Biaxial strain in the (001) plane at which YbSe (rock salt) attains the wanted minimum direct gap

For YbSe (rock salt), the biaxial strain in the (001) plane giving a minimum direct gap of 3.642 eV within 0.005 eV is located with HSE06 calculations in VASP 6.6.1. Relaxation of the crystal structures had been carried out with PBEsol in advance. Only 0, +1, +2 and +3 % are supported as settings for new runs.

At 0 %, a value of 3.572 eV is obtained.

A result below the target was obtained at the very first setting, which lay at one end of the range. Only one direction was therefore left open, and +2 % was run next, giving 3.643 eV.

Since the target is reached within the tolerance, the search is complete.

Interpolation between the runs places exactly 3.642 eV at about +1.97 %.